This study addressed the strain along [010] under uniaxial stress required for a density of 9.04 g/cm³ in DyTaO4 (P2/c), within 0.01 g/cm³. The density was calculated with CHGNet 0.3.0 using the chgnet package. Only the settings -3, -2, -1 and 0 % were available for the calculations.

A first calculation was performed at 0 % and yielded 8.95 g/cm³. The next step followed from the fact that stretching a crystal usually lowers its density. Given that the value so far was too low, -2 % was evaluated and produced 9.06 g/cm³. Because the target lay between the results at -2 % and 0 %, the search continued at -1 %, which gave 9.00 g/cm³. The results for -2 % and -1 %, adjacent among the available settings, enclosed the target of 9.04 g/cm³, but both missed the tolerance. With 9.06 g/cm³, -2 % was the closer of the two. A linear estimate between them located the target near -1.7 %.

Each run reported above appears in the table below, listed in the order in which it was made.

\begin{tabular}{lr}
\hline
strain (\%) & density (g/cm³) \\
\hline
0 & 8.95 \\
-2 & 9.06 \\
-1 & 9.00 \\
\hline
\end{tabular}